## Screening films that contain scandium for a chosen band gap

Target: a band gap of 0.57 eV, with a tolerance of 0.10 eV, from a pool of 12 films that contain scandium. We calculate candidates one by one with PBEsol in Quantum ESPRESSO. The table shows the mean nearest-neighbour distance of every candidate, taken from earlier calculations.

```
candidate         crystal structure   film  mean nearest-neighbour distance (Å)
LaScO3(10-10)              P6_3/mmc  9.7 Å                               2.1015
LiScTe2(11-20)                  R3m  9.2 Å                               2.7565
Sc2O3(11-20)                    R3m  6.8 Å                               1.9814
NaScO2(11-20)                  R-3m  7.9 Å                               2.1115
Sc3InN4(110)                 P4/mmm  9.0 Å                               2.1878
Sc2GeTe2Se2(010)               Imm2  8.5 Å                               2.6588
Sc4InN5(010)                   Immm  9.0 Å                               2.1965
ScGaN2(11-20)                   R3m  9.9 Å                               1.9515
ScTaO4(001)                    C2/m  6.5 Å                               1.9246
LaYSc2O6(010)                    Cm  6.9 Å                               2.0423
ScAlCu2O4(010)                 C2/m  4.5 Å                               1.8356
Sc3AlN4(010)                 P2_1/m  7.7 Å                               2.0414
```

The choice follows a trend seen for films that contain scandium. Earlier results show that a larger mean nearest-neighbour distance mostly comes with a smaller band gap.

The first calculation, for ScGaN2(11-20), gives a band gap of 1.68 eV.

Above the target, so a larger mean nearest-neighbour distance is next: Sc4InN5(010) with 2.1965 Å. Result: 0.69 eV.

That is too high, so the next pick has a larger mean nearest-neighbour distance: Sc2GeTe2Se2(010), at 2.6588 Å. It gives 0.53 eV.

So this crystal is the one we were looking for.